Using optB88-vdW in VASP 6.6.1, we search for the biaxial strain in the (001) plane at which the in-plane stress of Ba2TiNbO6 (P4/mmm) equals 6.62 GPa to within 0.70 GPa. The calculations, however, can be carried out only at -2, -1, +1 and +2 %, so any answer has to come from among these settings.

At +1 %, the first calculation gives a value of 3.35 GPa. To correct a value that is too low, we use the fact that more stretching needs more tensile stress. It points to +2 % as the next setting, for which we find 6.39 GPa. That falls within the tolerance, so no further runs are needed, and the search is complete after two runs.